## Determination of the biaxial strain in the (010) plane at which Al6GaP7 (Cm) attains a target volume per atom

The question addressed was at which biaxial strain in the (010) plane the volume per atom of Al6GaP7 (Cm) attains 20.14 Å³, within 0.04 Å³. It was answered by PBEsol calculations performed with VASP. Runs are available at -3, -2, -1 and 0 % only.

Initially, 0 % was used, and 20.42 Å³ was obtained. So far the result is too high. It is known that stretching a crystal usually gives it more volume. Accordingly, -1 % is chosen as the next setting, and 20.15 Å³ is obtained. The target of 20.14 Å³ is thus met within the tolerance, and the search is ended after two runs.